Which of 9 crystals that contain hydrogen has a density of 4.75 g/cm³, within 0.20 g/cm³? To answer this, I calculated the density of one candidate after another with PBE in the unnamed plane-wave code.

The mean atomic mass of each candidate is already known and is listed in the following table.

```
candidate    structure  mean atomic mass (u)
Bi2H3           P6/mmm                  84.2
Al2H              R-3m                  18.3
BiH4             F-43m                  42.6
Al3H2           I4/mmm                  16.6
GaH2          fluorite                  23.9
ZrH5             P-3m1                  16.0
AlH3            P6/mmm                   7.5
TaH4              C2/m                  37.0
NaH        zinc blende                  12.0
```

I picked the next candidate using a trend seen in earlier results for crystals that contain hydrogen, where those with a higher mean atomic mass mostly also have a higher density.

The density of Al2H, the first candidate, is 1.33 g/cm³.

To raise the result, I turned to TaH4, which has a higher mean atomic mass of 37.0 u. Its result is 4.67 g/cm³.

The search therefore ends here, with this crystal as the one sought.